Using VASP 6.6.1 with LAK, the effective hole mass is calculated for one candidate at a time, to find which of 11 crystals that contain tin has a value of 0.57 mₑ, within 0.07 mₑ. Before these calculations, the crystal structures were relaxed with PBEsol, which is another method. From previous calculations, the band gap is known for all of the candidates. These values are collected in the table.

| candidate | structure | band gap (eV) |
|---|---|---|
| CaMoSnO6 | P312 | 2.50 |
| Ge3SnO8 | Immm | 2.23 |
| ZrTiNi2Sn2 | P-4m2 | 0.64 |
| CsSnI2Br | P4/mmm | 0.35 |
| HfTiSn2Pb4O12 | I4mm | 2.97 |
| ZrHf2SnO8 | Immm | 3.51 |
| TiSnSe4 | I-4 | 0.96 |
| BaHfTiSnO6 | F-43m | 2.83 |
| HfSnO4 | Pmmm | 3.00 |
| Mg6SiGeSn | Imm2 | 0.48 |
| ZrNiSn | half-Heusler | 0.71 |

For crystals that contain tin, previous calculations suggest that a larger band gap usually goes together with a larger effective hole mass. The search made use of this trend. The first calculation is for ZrHf2SnO8 and gives 1.86 mₑ. Since the result is above the target, a crystal with a smaller band gap is chosen next. This is Ge3SnO8, whose band gap is 2.23 eV, and it gives 1.37 mₑ. This is too high, so the next candidate has a smaller band gap: ZrNiSn, with 0.71 eV. It gives 0.58 mₑ. This result is close enough to the target of 0.57 mₑ, so the search ends with this crystal after three runs.